The task is to find the strain along [001] under uniaxial stress at which LaAlO3 (cubic perovskite) has a volume per atom of 10.97 Å³, within 0.01 Å³. The runs use PET-OMat-S in UPET 0.3.1. The setting must be one of -3, -2, -1 and 0 %, as no other runs are possible.

The first run, at 0 %, gives 11.06 Å³. Here the value is too high. It is known that stretching a crystal usually gives it more volume, so -2 % is chosen next. The run gives 10.97 Å³. Since this lies within the tolerance of the target value, no further runs are needed.